## Which pressure gives the target lattice parameter a in Si4GeC5 (Cm)

At which pressure does the lattice parameter a of Si4GeC5 (Cm) reach 10.51 Å, to within 0.01 Å? Calculations with GFN1-xTB in tblite answer this. No setting other than 0, 4, 8 and 12 GPa can be run.

The search begins at 12 GPa, which gives 10.39 Å. 4 GPa is tried next because the value so far is too low and pressure usually shortens the lattice parameters. The result is 10.51 Å. The result is within the tolerance. The search is complete after two runs.